Finding a target formation energy within crystals of space group R3

Among 9 crystals of space group R3, we look for a formation energy of −0.360 eV/atom, allowing a tolerance of 0.080 eV/atom. The formation energy is computed with PBEsol in VASP, one candidate at a time. For all candidates, the mean atomic mass is known in advance, as given in the following table.

| candidate | mean atomic mass (u) |
|---|---|
| MgZnSiGeO6 | 28.6 |
| Cd6TeSeS4 | 84.1 |
| NaLiIr2O6 | 51.0 |
| Pd4Te7Se | 116.5 |
| Zr3Hf3C2N2 | 86.1 |
| CaTiFe2O6 | 29.6 |
| LaScFeBiO6 | 54.5 |
| Al2GaInO6 | 33.5 |
| MgZn5Se6 | 68.8 |

Earlier results for crystals of space group R3 show a tendency for the formation energy to be higher when the mean atomic mass is higher. This is used to guide the selection. A first calculation for Zr3Hf3C2N2 yields −1.163 eV/atom. With the result below the target, we continue with Pd4Te7Se, whose mean atomic mass is higher at 116.5 u. It gives −0.326 eV/atom. This crystal is therefore the one that was sought, and the search ends after two runs.